Target: a formation energy of -1.8352 eV/atom, within 0.0700 eV/atom, among 10 crystals that contain niobium. Candidates are calculated sequentially with PBEsol in VASP 6.6.1. Values of mean nearest-neighbour distance from earlier calculations are available for all candidates:

\begin{tabular}{lrr}
\hline
candidate & structure & mean nearest-neighbour distance (Å) \\
\hline
Nb2CrFe & P4/mmm & 2.6291 \\
Hf3Nb5N8 & Fmm2 & 2.2005 \\
Hf2TaNbGe4 & Pmmm & 2.6595 \\
Nb3Au4 & I4/mmm & 2.8218 \\
TaNbAs2 & Pc & 2.5989 \\
RbNbSe3 & Amm2 & 2.6269 \\
NbAlOs2 & Heusler & 2.6716 \\
TaNb2VN4 & P3m1 & 2.1658 \\
Na2NbCuO4 & P-6m2 & 2.0131 \\
MgNb2O6 & P2/c & 1.8794 \\
\hline
\end{tabular}

Earlier results for crystals that contain niobium show that those with a larger mean nearest-neighbour distance mostly have a higher formation energy, and this guides the choice of the next candidate.

The search starts with TaNb2VN4. Its formation energy comes out at -1.3357 eV/atom.

As the value exceeds the target, a crystal with a smaller mean nearest-neighbour distance is chosen next. This is Na2NbCuO4, at 2.0131 Å, and the result is -1.6760 eV/atom.

From the last two results, a linear estimate places the target at about 1.9417 Å in mean nearest-neighbour distance. Among those left, MgNb2O6 is nearest, with 1.8794 Å, and returns -2.7654 eV/atom.

The search ends here without a match. On the basis of the results so far and the rule guiding the search, the wanted crystal should have a mean nearest-neighbour distance between 1.8794 Å and 2.0131 Å, but none of the candidates not yet calculated falls in that range. The closest result was that of Na2NbCuO4, at -1.6760 eV/atom.